### Worked example: the thickness of a film with (11-20) faces at which GaInAs2 (P3m1) reaches a given ionisation energy

Here the thickness of a film with (11-20) faces is varied until the ionisation energy of GaInAs2 (P3m1) lies within 0.020 eV of 5.479 eV. Every run uses r2SCAN and the unnamed program. The calculations can be carried out only at the following settings: 4.1, 6.2, 8.3 and 10.4 Å.

At 10.4 Å the calculation gives 5.253 eV.

With the first run made at a limit of the range and its value too low, settings on only one side are left for consideration. 6.2 Å is selected next. The result is 5.484 eV.

This meets the target of 5.479 eV within the tolerance, and the search ends after two runs.